The strain normal to the plane of SiC (R3m) should come to 0.5 %, within 0.1 %. The biaxial strain in the (0001) plane that achieves this is sought with Vashishta in LAMMPS. Runs are possible only at -1.6, -0.8, +0.8 and +1.6 %.

The first run, at -1.6 %, gives 1.1 %. Current value: too high. It is known that a crystal that is stretched in a plane usually gets thinner across it. Accordingly, +0.8 % comes next and gives -0.5 %. The last two results, joined by a straight line, point to about -0.70 %. At -0.8 %, the closest setting, the value is 0.5 %. Close enough to 0.5 %. The search stops after three runs.